The aim is to find, among 11 crystals that contain hafnium, one with an elastic constant C13 of 44.6 GPa, within 3.0 GPa. Candidates are calculated one by one with PET-OMat-S in UPET 0.3.1. Below is the mean nearest-neighbour distance for each candidate, as found in earlier calculations.

```
candidate  structure  mean nearest-neighbour distance (Å)
Hf6Ga2Mo       P-62m                                2.819
Hf6FeTeS         P-6                                2.664
HfTaSi        P3_212                                2.816
CaHfNi10      P6/mmm                                2.461
Hf3CN            R-3                                2.253
HfWCN            R3m                                2.207
Hf6SiSnB         P-6                                2.668
HfTaC2        P4/mmm                                2.273
HfPdBi          I4mm                                2.911
Hf3V2CN4         R3m                                2.183
SrHfSb2         R-3m                                3.040
```

The choice is guided by earlier results for crystals that contain hafnium: where the mean nearest-neighbour distance is larger, the elastic constant C13 is mostly lower.

1. First: Hf3CN. Result: 108.6 GPa.
2. That is too high, so the next candidate has a larger mean nearest-neighbour distance: HfTaSi, at 2.816 Å. It gives 100.2 GPa.
3. The last result is too high. A larger mean nearest-neighbour distance points to SrHfSb2 (3.040 Å), which gives 42.7 GPa.

This crystal meets the target of 44.6 GPa, and the search ends after three runs.